The density of ZrPtS4 (P2/m) as a function of strain along [010] under uniaxial stress

For ZrPtS4 (P2/m), which strain along [010] under uniaxial stress brings the density to 5.855 g/cm³, give or take 0.004 g/cm³? We find out by running PBE+D3(BJ) in VASP. Calculations can be done at -2, -1, 0, +1 and +2 % and at no other settings.

At -2 %, the first result is 5.876 g/cm³. We are too high at the moment. Recall that stretching a crystal usually lowers its density. Following that, we try -1 % next, which gives 5.852 g/cm³.

That is within the tolerance, so the search ends here after two runs. Between the runs, interpolation suggests 5.855 g/cm³ is reached precisely at about -1.13 %.